### Finding the strain along [100] under uniaxial stress at which YScTa2Ga4As4 (C222) reaches a given density

In this exercise we look for the strain along [100] under uniaxial stress at which YScTa2Ga4As4 (C222) has a density of 8.588 g/cm³, within 0.009 g/cm³. The calculations are done with PBEsol in VASP. Runs are available only at -1, 0, +1 and +2 %, and no intermediate settings may be used.

We begin at 0 % and obtain 8.652 g/cm³. At this stage the value is too high. It is known that stretching a crystal usually lowers its density, and so the setting +1 % should bring the value closer to the target. The run gives 8.592 g/cm³. That is close enough to 8.588 g/cm³ to meet the tolerance, and the search is therefore finished.